The aim is to find the biaxial strain in the (10-10) plane that brings the mean nearest-neighbour distance of ZnS (P6_3mc) to 2.321 Å with a tolerance of 0.001 Å. Calculations are carried out at the PBEsol level in Quantum ESPRESSO. No settings other than -0.8, 0, +0.8 and +1.6 % were included in the calculations.

The search begins at 0 %, where the value is 2.318 Å. The result to date is too low. It is established that stretching a crystal usually moves its atoms apart, so the search continues with +1.6 %, for which a value of 2.325 Å is obtained. A straight line through the last two runs reaches the target at approximately +0.69 %. The nearest available setting, +0.8 %, gives 2.321 Å. Agreement with 2.321 Å is thus achieved within the tolerance, concluding the search after three runs.